The goal is a band gap of 2.04 eV for NaInCl4 (R-3m), give or take 0.02 eV. The question is what pressure gets there. We use PBEsol calculations in VASP 6.6.1 to find out. Runs were possible at a fixed set of settings only. These were 0, 1.5, 3 and 4.5 GPa.

The search begins at 1.5 GPa, with a result of 1.86 eV.

The result is below the target. We need a second point to learn the direction. At 4.5 GPa, we get 2.05 eV.

The target is reached, and the search ends after two runs.